## Target longitudinal speed of sound in crystals of three elements

Candidates: 13 crystals of three elements. Target longitudinal speed of sound 4.2 km/s ± 0.1 km/s. One calculation per candidate, SevenNet-l3i5, SevenNet 0.13.0.

From earlier calculations, volume per atom is already available for each candidate:

```
candidate              volume per atom (Å³)
Si16GeC3 (P1)                        17.131
Al4CuRh (I422)                       15.182
Sn3PbTe4 (Pm-3m)                     33.591
InFe3C (Pm-3m)                       11.535
BaTiSe3 (P3m1)                       27.542
Mg4Cd3O7 (C2/m)                      11.494
VMoC (R3m)                           11.919
CdCoO3 (C2/c)                        11.625
MgZnSe2 (P6_3mc)                     25.384
HfNiGe (half-Heusler)                17.017
MnNiP2 (P-3m1)                       12.533
Ta3Al3N8 (Pm)                        13.590
Sc2Hf2O7 (Fd-3m)                     12.173
```

For crystals of three elements, earlier results give a trend: where the volume per atom is larger, the longitudinal speed of sound is mostly lower. The choice of candidates follows this.

1. Start with BaTiSe3: 3.5 km/s.
2. This is too low, so the next candidate has a smaller volume per atom: MgZnSe2, with 25.384 Å³. It gives 4.2 km/s.

This is the crystal sought. Search closed.